A search among crystals that contain indium for a given band gap

The search covers 9 crystals that contain indium, with a band gap of 1.020 eV, within 0.100 eV, as the aim. One candidate at a time is calculated with mBJ in VASP 6.6.1. Structural relaxation had been carried out separately, with PBE.

Each candidate's mean atomic mass, known beforehand, is given below.

| candidate | structure | mean atomic mass (u) |
|---|---|---|
| AlGaIn2Sb4 | P1 | 102 |
| InTlBi2F8 | Cm | 74 |
| YScIn2N4 | C2/m | 52 |
| GaIn3P4 | P-43m | 67 |
| Al3In5O12 | P1 | 42 |
| Sc5InN6 | C2/m | 35 |
| AlGa3In2N6 | Pm | 46 |
| InAlSb2 | P-4m2 | 96 |
| InSbTe3 | Cc | 124 |

For crystals that contain indium, earlier results show that a higher mean atomic mass mostly goes with a smaller band gap, and this guides the choice.

The calculation for InTlBi2F8, taken first, yields 4.192 eV.

Too high. Moving to a higher mean atomic mass, the next candidate is InSbTe3 (124 u), which gives 0.981 eV.

This crystal matches the target, and the search ends here.